This example asks at which biaxial strain in the (001) plane the mean nearest-neighbour distance of NiGe (Pnma) equals 2.345 Å, to within 0.001 Å. We answer it by calculations in MACE with MACE-MPA-0. Calculations are available only at the following settings: -2, -1, 0, +1 and +2 %.

The search begins at 0 %, where the result is 2.355 Å. The value so far is too high. Since stretching a crystal usually moves its atoms apart, the next setting should lie on the side this indicates, so we try -2 %. It gives 2.345 Å. The result lies within the tolerance, so no further runs are needed.